# Adjusting the biaxial strain in the (001) plane to obtain a chosen strain normal to the plane for BaSrZrHfO6 (F-43m)

To find out at which biaxial strain in the (001) plane the strain normal to the plane of BaSrZrHfO6 (F-43m) equals -0.4 % to within 0.1 %, a series of SevenNet-l3i5 calculations was run in SevenNet. Only the settings -2, -1, +1 and +2 % were available for the runs.

Starting at -1 %, the calculation returns 0.5 %.

Physics gives a clear hint here: a crystal that is stretched in a plane usually gets thinner across it. With the value too high, the next setting to try was +1 %, and it produced -0.5 %.

That is within the tolerance, so this run concluded the search.

From interpolation between the runs, the setting that gives exactly -0.4 % is about +0.80 %.